Adjustment of biaxial strain in the (110) plane to reach a set band gap for GeC (zinc blende)

The aim was to find the biaxial strain in the (110) plane at which the band gap of GeC (zinc blende) reached 1.28 eV, within 0.03 eV. This was determined by calculations with PBEsol in VASP. At no setting other than -2.25, -1.5, -0.75 and 0 % was a run possible.

At −1.5 %, the starting point, the result was 1.34 eV.

The value lay above the target. Since a single run gave no direction, a second was made at −2.25 %, giving 1.20 eV. −2.25 % and −1.5 % were neighbouring settings, and the target of 1.28 eV lay between their results, but neither result was within the tolerance. The closer one came from −1.5 %, with 1.34 eV. A straight line between the two results reached 1.28 eV at about −1.82 %.